For CdSiP2 (chalcopyrite), the pressure giving a volume per atom of 20.2 Å³, within 0.2 Å³, is located through r2SCAN calculations in the unnamed code. Calculations can be set up at -2, -1, 0, 0.9, 2.1, 4.5, 9, 15, 22.5 and 30 GPa and at no other settings.

Starting at 0 GPa gives 21.2 Å³. The value is too high. Since pressure lowers the volume per atom, the next run uses 9 GPa, which gives 19.4 Å³. A straight-line estimate gives about 5.00 GPa. The nearest setting, 4.5 GPa, yields 20.2 Å³. That meets the target within the tolerance. The search stops here after three runs.

The following table summarizes each run in the sequence in which it was carried out.

```
pressure (GPa)  volume per atom (Å³)
0                               21.2
9                               19.4
4.5                             20.2
```